Question: at which thickness of a film with (001) faces does the electron affinity of TiO2 (Pnma) reach 3.141 eV, within 0.004 eV? Calculations with PBEsol+U in SIESTA answer it. The crystal structures come from an earlier relaxation with PBEsol. Runs are possible only at 4.5, 9, 13.5 and 18.1 Å.

A run at 4.5 Å opens the search with 3.382 eV.

The first run uses the setting at one end of the range and gives a value that is too high. Only settings on one side remain, so 13.5 Å comes next. It gives 3.140 eV.

The result is close enough to the target of 3.141 eV. The search stops here.